The task is to find, among 14 crystals of space group C2/c, one with a density of 5.559 g/cm³ within 0.200 g/cm³. Candidates are calculated one by one with PET-OMat-S in UPET. The table lists the known mean atomic mass of every candidate.

| candidate | mean atomic mass (u) |
|---|---|
| Zn2As3I | 80.40 |
| Sr2InPd2 | 100.58 |
| BiO2 | 80.33 |
| LiAgPtH2 | 62.38 |
| Cd2P3I | 74.11 |
| Ta2O5 | 63.13 |
| PdP2 | 56.12 |
| NiP2 | 40.21 |
| SrCoGe2O6 | 38.78 |
| AuPt2 | 195.71 |
| Li2SnO3 | 30.10 |
| PtP2 | 85.68 |
| RbLiF2 | 32.60 |
| LaTaO4 | 63.98 |

The search is guided by a trend seen in earlier results for crystals of space group C2/c: where the mean atomic mass is higher, the density is mostly higher as well.

First comes NiP2. Its density is 4.476 g/cm³.

The value is too low. With a higher mean atomic mass of 56.12 u, PdP2 is next and gives 5.437 g/cm³.

This is the crystal that was looked for, and the search stops here.